Using PBEsol in GPAW, we look for the biaxial strain in its plane at which the minimum optical phonon frequency of SnO (single layer) equals 107.28 cm⁻¹ to within 0.40 cm⁻¹. Keep in mind that calculations are available only at 0, +1, +2 and +4 %, so the answer has to be one of these settings.

At 0 %, the first calculation yields 109.75 cm⁻¹.
Result of the first run, at an extreme setting: too high. Settings on one side are therefore excluded, and +1 % is run next. It gives 108.03 cm⁻¹.
We moved in the right direction but fell short, so the next run is at +2 %, further on. It gives 106.10 cm⁻¹.
No setting meets the tolerance. The target of 107.28 cm⁻¹ lies between the results for +1 % and +2 %, which are neighbouring settings, but neither result is close enough. The closer of the two is +1 %, with 108.03 cm⁻¹. A straight line between the two results reaches 107.28 cm⁻¹ at about +1.4 %.